Searching crystals that contain palladium for a chosen density

Among 9 crystals that contain palladium, we want one with a density of 7.510 g/cm³, give or take 0.070 g/cm³. The calculations use PBE+D3(BJ) in VASP and treat one candidate per run. The following table gives the known mean atomic mass of each candidate.

| candidate | mean atomic mass (u) |
|---|---|
| PdAs2 (I4/mmm) | 85.4 |
| AlPd3Bi2Cl2 (I-4m2) | 104.4 |
| PdS2 (Pbca) | 56.8 |
| Pd2SnTe4Se2 (P3m1) | 111.1 |
| Ta2PdS6 (C2/m) | 73.4 |
| Ta2PdTe2S4 (Cm) | 94.6 |
| NiPdTe4 (P2/m) | 112.6 |
| AlPd3Bi2Br2 (I-4m2) | 115.5 |
| AlPd3Bi2I2 (I-4m2) | 127.3 |

The search is guided by a trend seen in earlier results for crystals that contain palladium. Those with a higher mean atomic mass mostly also have a higher density. The search begins with PdS2, whose density is 5.180 g/cm³. The result is below the target. We move to a crystal with a higher mean atomic mass, AlPd3Bi2Cl2 at 104.4 u, and obtain 7.958 g/cm³. Drawing a straight line through the last two results, we expect the target near a mean atomic mass of 96.7 u. The closest remaining candidate is Ta2PdTe2S4 at 94.6 u, which gives 7.512 g/cm³. Its result is within the tolerance, so the search stops here with this crystal as the answer.